Searching among crystals that contain magnesium for a crystal with a set shear modulus

Which of 12 crystals that contain magnesium has a shear modulus of 14.46 GPa, within 3.00 GPa? I calculate the shear modulus with SevenNet-0+D3(BJ) in SevenNet 0.13.0, one candidate at a time. For each candidate, the mean nearest-neighbour distance from earlier calculations is:

```
candidate	structure	mean nearest-neighbour distance (Å)
MgZnCl4	P2/m	2.4660
MgCdHg2Te4	Pm	2.8035
K2BaMgP2O8	P-3m1	1.8363
Mg2HfGeO6	R3	1.9690
MgO	zinc blende	1.9826
Mg2ZrTi3O10	Cm	1.9222
Mg4Hf2SiSnN8	P1	1.9644
MgZr2O5	Cmcm	2.0422
MgZnSn2O6	Pm	2.0416
NaMgHI2	P2/m	2.5936
Mg2TiSiO6	R3	1.8614
Mg10ZnCdO12	P-1	2.1001
```

For crystals that contain magnesium, earlier results link a larger mean nearest-neighbour distance to a lower value of shear modulus in most cases. I pick candidates with this in mind.

I start with MgCdHg2Te4, which gives 7.63 GPa. Too low, so I move to a smaller mean nearest-neighbour distance and pick NaMgHI2 (2.5936 Å). The result is 12.69 GPa. That matches the target of 14.46 GPa within the tolerance, and I stop after two runs.